Which of 14 crystals that contain niobium has a formation energy of -0.65 eV/atom, within 0.06 eV/atom? The formation energy is calculated with PET-OMAD-S in UPET 0.3.1, one candidate at a time. The mean nearest-neighbour distance of each candidate is known from earlier calculations and is listed below.

```
candidate     structure  mean nearest-neighbour distance (Å)
Ta2Nb2SiC3          R3m                                 2.25
Nb3AlPtMo3           R3                                 2.55
Ti5NbN6            C2/m                                 2.10
Nb2V2WC5           R-3m                                 2.14
NbMo3N4            C2/m                                 2.15
HfNb2C3            C2/m                                 2.23
TaNbB2           P4/mmm                                 2.29
NbMo2CN2          P-6m2                                 2.18
ZrHfTi2Nb2N6         C2                                 2.15
Li2TaNbSe6          R-3                                 2.55
ZrHf2TiNb2N6         C2                                 2.17
Nb4VC5             R-3m                                 2.18
ScTa2NbRe2           Cm                                 2.77
Nb2N              P-31m                                 2.15
```

The choice of candidates follows a trend seen in earlier results for crystals that contain niobium, where a larger mean nearest-neighbour distance mostly goes with a higher formation energy.

Candidate 1 is Ti5NbN6, and the result is -1.84 eV/atom.

With the result too low, the search turns to a larger mean nearest-neighbour distance. Nb3AlPtMo3, with 2.55 Å, gives -0.29 eV/atom.

This is above the target, so the next candidate has a smaller mean nearest-neighbour distance: TaNbB2, with a mean nearest-neighbour distance of 2.29 Å. It gives -0.61 eV/atom.

This crystal therefore meets the criterion, and the search stops after three runs.